The question for MnFeNi6 (Fm-3m) is at which biaxial strain in the (001) plane its mean nearest-neighbour distance reaches 2.509 Å, within 0.004 Å. We are answering it with MEAM calculations in LAMMPS. For now, the set of settings we can run is limited to -2.25, -1.5, -0.75 and 0 %.

At -0.75 %, the starting point, the result is 2.498 Å. So far the result is too low. Since stretching a crystal usually moves its atoms apart, we moved to 0 % next, and that gave 2.517 Å. This search finds no suitable setting. The results for -0.75 % and 0 %, which are neighbours, enclose 2.509 Å without either falling inside the tolerance. 0 % gets closest, with 2.517 Å, and a linear interpolation suggests about -0.32 % would be needed.